Crystals of two elements screened for a wanted minimum direct gap

We searched 10 crystals of two elements for one with a minimum direct gap of 4.63 eV, within 0.10 eV. Each candidate was calculated in turn with LAK in VASP. All structures were first relaxed with r2SCAN.

The mean atomic mass of each candidate is known and given in the table.

```
candidate    structure  mean atomic mass (u)
SiC        zinc blende                    20
Si7Ge9            P3m1                    53
GaSb          wurtzite                    96
P3N5              Imm2                    20
BaO2              Pnma                    56
MgC2            I4/mmm                    16
Si5Ge             P3m1                    36
SbO2              C2/c                    51
ZrO2          P4_2/nmc                    41
Li2S          P6_3/mmc                    15
```

For crystals of two elements, earlier results show that the minimum direct gap is mostly smaller where the mean atomic mass is higher. The search made use of this.

For Si7Ge9, the first candidate, the minimum direct gap is 1.10 eV.

The value is too low. The next candidate, Li2S, has a lower mean atomic mass of 15 u and gives 4.70 eV.

The result lies within the tolerance. This crystal is the one sought for a target of 4.63 eV, found after two runs.